We determine the pressure at which the lattice parameter a of SrTe (rock salt) reaches 6.5722 Å, within 0.0060 Å, using PET-OMAD-S calculations in UPET 0.3.1. Calculations are available only at 0, 0.5, 1 and 2 GPa.

We begin at 0 GPa, which gives 6.6073 Å. The value so far is too high. Since pressure usually shortens the lattice parameters, the next run used 1 GPa, which gave 6.5405 Å.

A straight line through the last two runs reaches the target at about 0.53 GPa. The nearest available setting, 0.5 GPa, gives 6.5728 Å. The result meets the target of 6.5722 Å within the tolerance, ending the search after three runs.

All runs are collected in the table below, in the order of execution.

```json
[
  {"pressure (GPa)": 0, "a (Å)": 6.6073},
  {"pressure (GPa)": 1, "a (Å)": 6.5405},
  {"pressure (GPa)": 0.5, "a (Å)": 6.5728}
]
```